For Ge4Te3S (Pm) I look for the biaxial strain in the (010) plane that brings the density to 5.326 g/cm³, give or take 0.020 g/cm³, using rev-vdW-DF2 in VASP 6.6.1. Runs are possible at 0, +1.5, +3 and +4.5 % only, so I have to work with those points.

Run 1, at +1.5 %, gives 5.441 g/cm³.

Stretching a crystal usually lowers its density. With the current value too high, that points me to +3 %, and the run there gives 5.321 g/cm³. Close enough to 5.326 g/cm³. I stop the search after two runs.